This search looks for the pressure that brings the density of LiMg (CsCl type) to 1.27 g/cm³ within 0.01 g/cm³. All runs use r2SCAN in GPAW. The available settings are 0, 1.5, 3 and 6 GPa, and runs at settings in between are not possible.

The search begins at 3 GPa, which gives 1.41 g/cm³. So far the result is too high. It is known that pressure raises the density. Following this, the search moves to 1.5 GPa and obtains 1.35 g/cm³.

Following a linear estimate from the last two results, the target lies near -0.5 GPa, so the next run is at 0 GPa. It gives 1.28 g/cm³. With this result inside the tolerance, no further runs are needed.

In the table that follows, each run described so far is listed in the order in which it was made.

| pressure (GPa) | density (g/cm³) |
|---|---|
| 3 | 1.41 |
| 1.5 | 1.35 |
| 0 | 1.28 |